We have 10 crystals that contain magnesium and want one with a minimum direct gap of 0.8 eV, give or take 0.2 eV. The minimum direct gap is obtained from r2SCAN calculations in Quantum ESPRESSO, for one candidate after another. The geometries used here come from an earlier relaxation with PBE.

The table below gives the known mean atomic mass of each candidate.

```
candidate	structure	mean atomic mass (u)
MgSiO3	R3c	20.08
MgSiN2	R-3m	20.10
MgHgS2	P3m1	72.25
MgCd3F8	Immm	42.79
BaMgC2O6	R-3c	28.17
MgHfO3	P4mm	50.16
MgO	Pm-3n	20.15
MgZn3F8	Immm	31.04
MgO	wurtzite	20.15
MgZn2CdO4	P3m1	41.43
```

Earlier results for crystals that contain magnesium show that those with a higher mean atomic mass mostly have a smaller minimum direct gap. This guides the choice of the next candidate.

The first candidate is MgSiO3, with a minimum direct gap of 5.8 eV. The result lies above the target. We therefore move to MgHgS2, with a higher mean atomic mass of 72.25 u, and obtain 1.0 eV. So this crystal is the answer, matching 0.8 eV closely enough.